For FeNiPt2 (P4/mmm), we look for the biaxial strain in the (110) plane at which the density comes to 16.17 g/cm³, allowing 0.02 g/cm³ either way. We use EAM in LAMMPS 22 Jul 2025 for each calculation. The available settings are 0, +1, +2 and +3 %, and runs can only be done at these values.

Our first run is at 0 %. It gives 16.47 g/cm³. The value so far is too high. Since stretching a crystal usually lowers its density, the next run uses +1 %, and it gives 16.32 g/cm³. Following a straight line through the last two runs, the target should be at about +2.0 %. So we try +2 %, the nearest available setting, and get 16.17 g/cm³. This result is within the tolerance, and we are done after three runs.